Determination of the biaxial strain in the (0001) plane at which AlBN2 (P3m1) reaches a specified density

At which biaxial strain in the (0001) plane does the density of AlBN2 (P3m1) come to 3.399 g/cm³, to within 0.020 g/cm³? Calculations with PET-OMat-S in UPET are used to answer this. Calculations are available only at the following settings: -3, -1.5, 0, +1.5 and +3 %.

A first calculation at 0 % returns 3.296 g/cm³. So far the result is too low. It is known that stretching a crystal usually lowers its density. The search therefore moves to -1.5 %, which yields 3.385 g/cm³. The result is within the tolerance, so no further run is needed. In total, two runs were made.